## Band gap among crystals that contain aluminium

The task is to find, among 15 crystals that contain aluminium, a crystal whose band gap is 3.818 eV to within 0.200 eV. The band gap is computed with HSE06 in Quantum ESPRESSO, one crystal after another. Before the calculations, all structures were relaxed with a different method, r2SCAN.

Below is the mean atomic mass of each candidate, known before the search starts.

| candidate | structure | mean atomic mass (u) |
|---|---|---|
| CaMgAlAgS4 | I-4 | 40.9 |
| ScNb2AlO8 | C222 | 32.1 |
| LiHf2AlO6 | P4/mmm | 48.7 |
| Al4C3 | R-3m | 20.6 |
| AlAgPt2F12 | P-1 | 47.1 |
| Y3Sc2AlN6 | P2/m | 39.0 |
| YAlO3 | P3m1 | 32.8 |
| Al6MoO12 | R-3 | 23.7 |
| Sc3AlN4 | C2/m | 27.2 |
| AlCuPt2F12 | P-1 | 44.3 |
| LaScAl2O6 | P4/mmm | 33.4 |
| Al2SiO5 | P-1 | 20.3 |
| LiZrAlPd | F-43m | 57.9 |
| Al2O3 | R3m | 20.4 |
| Sr2TaAlO6 | Fm-3m | 47.9 |

For crystals that contain aluminium, earlier results suggest a simple rule: a higher mean atomic mass usually means a smaller band gap. We let this rule steer the search.

1. For LiZrAlPd, the first crystal we calculate, the band gap is 1.086 eV.
2. As the value falls short of the target, the next candidate is chosen with a lower mean atomic mass. This is CaMgAlAgS4 (40.9 u), which yields 3.244 eV.
3. Fitting a straight line to the last two results points to a mean atomic mass of about 36.4 u. The nearest candidate left is Y3Sc2AlN6 with 39.0 u, and we find 1.226 eV.
4. Against the expected trend, Y3Sc2AlN6 takes us further from the target. The mean atomic mass alone does not decide the outcome, and we go on. With the value too low, the next choice is Al6MoO12, which has a lower mean atomic mass of 23.7 u and gives 3.693 eV.

That makes it the crystal we set out to find.